**Finding the thickness of a film with (010) faces at which BaH2 (Pnma) reaches a given minimum direct gap**

Which thickness of a film with (010) faces gives BaH2 (Pnma) a minimum direct gap of 2.71 eV, to within 0.01 eV? Calculations with PBEsol in Quantum ESPRESSO are used to find out. Consider only 4.1, 6.2, 8.2 and 10.3 Å, since runs at any other setting are not possible here.

We begin at 8.2 Å and obtain 2.65 eV. This is too low. One run does not show which direction raises the value, so a second run is made at 4.1 Å. It gives 2.62 eV. Wrong direction. We try 10.3 Å instead, which gives 2.71 eV. This meets the target: at 10.3 Å the value is 2.71 eV. The search took three runs.

For reference, every run is collected in the following table, in order of execution.

```
thickness (Å)  minimum direct gap (eV)
8.2                               2.65
4.1                               2.62
10.3                              2.71
```